The task is to find the strain along [110] under uniaxial stress that brings the uniaxial stress of GaP (zinc blende) to −3.134 GPa, within 0.300 GPa. Each run uses LDA in SIESTA 5.4.2. Runs are possible at -2, -1, +1 and +2 % only.

Starting at −1 %, the calculation gives −1.448 GPa.

The value so far is too high. Since more stretching needs more tensile stress, the search moves to −2 %, which gives −2.981 GPa.

This meets the target of −3.134 GPa within the tolerance, so no further run follows.